Which of these 8 crystals that contain aluminium has a minimum direct gap of 3.73 eV, within 0.10 eV? We find out by calculating minimum direct gap for one candidate after another with r2SCANh in VASP 6.6.1. For the structures, we started from ones relaxed with PBEsol. We already have the mean atomic mass for every candidate, listed below.

```
candidate  structure  mean atomic mass (u)
AlIn4As5          Cm                 86.09
ScAl2InN4      P-42m                 33.72
AlGa2N3       P6_3mc                 34.74
AlIn3N4         P3m1                 53.43
Y3Al2InN6       P31m                 43.30
Al4GaAs5         R3m                 55.23
La4AlCuO8       C2/m                 55.30
LiAlTe2          R3m                 72.28
```

Here's a helpful pattern: among crystals that contain aluminium, the mean atomic mass and the minimum direct gap tend to move in opposite directions. A higher mean atomic mass mostly means a smaller minimum direct gap.

We start with LiAlTe2, and its minimum direct gap comes out at 1.36 eV.

Too low. Next is AlGa2N3, whose mean atomic mass is lower at 34.74 u, and it gives 3.74 eV.

So the search stops here: this crystal is the one, found after two runs.